For Al (fcc), which pressure gives an electron mean free path at 300 K of 28.40 nm within 2.00 nm? Calculations with r2SCAN in the unnamed code answer this. Runs are possible at 0, 5, 10, 15 and 20 GPa only.

We begin at 20 GPa and get 57.39 nm. Too high on the first run, which used an end setting. The remaining settings all lie on one side. Next: 10 GPa. Result: 41.40 nm.

A linear estimate puts the target near 1.9 GPa. The run at 0 GPa, the nearest available, gives 27.22 nm. This falls within the tolerance, and the search is done.